Which of the crystals of three elements comes closest to a target density

Which of these 13 crystals of three elements has a density of 10.9 g/cm³, give or take 0.3 g/cm³? One candidate at a time, SevenNet-0 calculations in SevenNet answer that.

Below is the mean atomic mass of each candidate, which is known in advance.

| candidate | structure | mean atomic mass (u) |
|---|---|---|
| TaNb2Ru3 | P4/mmm | 111.7 |
| Sc3InN4 | Cmmm | 38.2 |
| CrAlB3 | Cm | 22.3 |
| ZnIn2O4 | spinel | 51.3 |
| ZrSiO4 | P321 | 30.6 |
| PdPt3Si4 | P-1 | 100.5 |
| Si2GeN4 | Pm | 26.4 |
| NbFe6Pb6 | P6/mmm | 128.6 |
| Hf4CN3 | R-3m | 96.0 |
| Cd3Cu4O7 | Imm2 | 50.2 |
| ZnPbSe2 | R-3m | 107.6 |
| BaAg2Se2 | P-3m1 | 102.2 |
| ZnCuO2 | P4/mmm | 40.2 |

For crystals of three elements, earlier results suggest that a higher mean atomic mass usually comes with a higher density, so the choice follows that trend.

A first run on CrAlB3 yields 4.1 g/cm³.

Since the result is below the target, I picked PdPt3Si4, with a higher mean atomic mass of 100.5 u, and got 10.9 g/cm³.

Close enough: this is the crystal that was wanted.